A crystal with the target elastic constant C13 among crystals of space group P4mm

Among 11 crystals of space group P4mm, I searched for one whose elastic constant C13 equals 43.57 GPa to within 3.00 GPa, using SevenNet-l3i5+D3(BJ) calculations in SevenNet 0.13.0, one candidate at a time. Each candidate's volume per atom was already available from earlier calculations. I list them here.

| candidate | volume per atom (Å³) |
|---|---|
| Ba2SnPbF8 | 17.81 |
| Li2TaNbO6 | 12.68 |
| TiSnPb2O6 | 13.40 |
| ScAl2GaN4 | 9.38 |
| AgBiO2 | 15.22 |
| MgGeO3 | 11.48 |
| AgSbO2 | 14.14 |
| NaTi2BiO6 | 12.39 |
| RbNaHI | 33.18 |
| LuScI2O2 | 21.38 |
| Sr2HfTiO6 | 13.11 |

In earlier results for crystals of space group P4mm, the ones whose volume per atom is larger mostly have an elastic constant C13 that is lower. This trend, which I apply only within crystals of space group P4mm, guided the choice.

The first candidate is LuScI2O2, whose elastic constant C13 comes out as 9.24 GPa. Because this is too low, I picked Ba2SnPbF8 next, with a smaller volume per atom (17.81 Å³). The calculation yields 18.76 GPa. The value is below the target. Moving to a smaller volume per atom, I calculated AgSbO2, whose volume per atom is 14.14 Å³, and found 42.82 GPa. This crystal is therefore the one I was looking for.